We want the strain along [100] under uniaxial stress at which AlInP2 (P-4m2) has a band gap of 1.357 eV, with a tolerance of 0.020 eV. Each run is a PBE calculation in PySCF. All structures had first been relaxed with PBEsol. The properties were then calculated with another method. Runs can be done at -3.6, -2.4, -1.2 and 0 %, and at no other setting.

The first run, at 0 %, gives 1.696 eV. The result of the first run, made at the edge of the range of settings, was above the target. This leaves settings on one side only. Of these, −2.4 % is run next, with the result 1.479 eV. A straight line through the last two runs reaches the target at about −3.7 %. The nearest available setting is −3.6 %, and it gives 1.359 eV. No further runs are needed, because this value is within the tolerance. In total, the search took three runs.